**Tuning the density of MnFeCoNi (P2/m) by biaxial strain in the (001) plane**

Using MACE 0.3.16 with MACE-MPA-0, we searched for the biaxial strain in the (001) plane that brought the density of MnFeCoNi (P2/m) to 8.676 g/cm³, within a tolerance of 0.020 g/cm³. Only the settings -2.25, -1.5, -0.75 and 0 % were available for the calculations.

The first run, at 0 %, gave 8.453 g/cm³.

The value obtained so far was too low. Since stretching a crystal usually lowers its density, the search moved to −1.5 %, which gave 8.663 g/cm³.

The target of 8.676 g/cm³ was thus met within the tolerance, and no further runs were made.